The density of ZnSiN2 (Pna2_1) is to be brought to 4.64 g/cm³, within 0.01 g/cm³, by choosing the biaxial strain in the (010) plane. PBE calculations in VASP are used. Calculations are available only at -2, -1, 0, +1 and +2 %.

At 0 %, the first result is 4.77 g/cm³. The last result was too high. In general, stretching a crystal usually lowers its density. This led to +1 % as the next setting, with a result of 4.71 g/cm³. A straight line through the last two runs reaches the target at about +2.2 %. The nearest available setting is +2 %. It gives 4.64 g/cm³. The value is within the tolerance of the target, so the search stopped.